**V2O5 (single layer): finding the right strain along a shortest lattice vector under uniaxial stress for a target film height**

We want the film height of V2O5 (single layer) at 4.500 Å, within 0.004 Å, and need the strain along a shortest lattice vector under uniaxial stress that gets us there. Method: PBE, program: the unnamed code. The available settings are limited to -1.5, 0, +1.5 and +3 %, and the answer must be sought among these.

At -1.5 % the first run comes out at 4.407 Å.

First run was at the edge of the available settings, and the value fell short. That leaves only settings on one side to try. Running +1.5 % next: 4.490 Å.

Good direction, too small a step. Going further to +3 % gives 4.501 Å.

Close enough to 4.500 Å, so we're done.

Interpolated between runs, exactly 4.500 Å would come at roughly +2.86 %.